Selecting from crystals of space group P1 by their volumes per atom

The search concerns 14 crystals of space group P1, and the goal is a volume per atom of 10.7 Å³, within 0.9 Å³. With PBE in Quantum ESPRESSO, the candidates are calculated one at a time. The table below lists the mean atomic mass of each candidate, which is already known.

```
candidate     mean atomic mass (u)
Ga6AsP4N                      52.6
MgZn3Si4N8                    27.8
SiO2                          20.0
SiGeSn2O8                     38.8
LiAuS2                        67.0
TaNb2VO10                     41.3
TiSi2GeN4O2                   26.5
Na4MgZnSi2O8                  22.9
SiGeC2O8                      21.1
Ge2BiSbTe5                   123.8
KLi2AuO2                      47.0
Rb                            85.5
Si2GeSnO8                     31.3
Mg3ZnSi4N8                    22.7
```

For crystals of space group P1, earlier results link a higher mean atomic mass to a larger volume per atom in most cases. The choice of the next candidate follows this rule.

For Si2GeSnO8, the first candidate, the calculation gives 16.3 Å³.

With the last value too high, Mg3ZnSi4N8 is taken next, as its mean atomic mass (22.7 u) is lower. The calculation yields 10.8 Å³.

This crystal is the one sought, and the search ends after two runs.